# Tuning the density of Si3Ge2SnN8 (C2) through the biaxial strain in the (001) plane

The question was which biaxial strain in the (001) plane brings the density of Si3Ge2SnN8 (C2) to 5.002 g/cm³, give or take 0.010 g/cm³. I answered it with PBEsol runs in VASP. The calculations can only be done at -2, -1, 0, +1 and +2 %, so those are the values to pick from.

At 0 %, the result was 4.961 g/cm³.

The value is too low. From physics, stretching a crystal usually lowers its density. So the next run uses -1 %. The result is 5.030 g/cm³. No setting hits the target. -1 % and 0 % sit next to each other, and 5.002 g/cm³ falls between their results. Neither is close enough. The best is -1 % at 5.030 g/cm³. Linear interpolation puts the target at about -0.6 %.